The task: find the biaxial strain in the (0001) plane at which WMoS4 (P-6m2) has a minimum direct gap of 1.937 eV, give or take 0.040 eV. Each trial is an LDA calculation run in PySCF. The structures used here were relaxed beforehand with PBE+D3(BJ). Keep in mind that results can be obtained for -3, -1.5, 0, +1.5 and +3 % only, so those are the settings we can check.

Run one is at 0 % and yields 1.527 eV. The result falls short, and we do not yet know which way to move. Trying +1.5 % gives 1.358 eV. Using a linear estimate through the last two points gives about -3.6 %. The nearest setting is -3 %, and there the value is 1.919 eV. That is within the tolerance of the target, so no further runs are needed.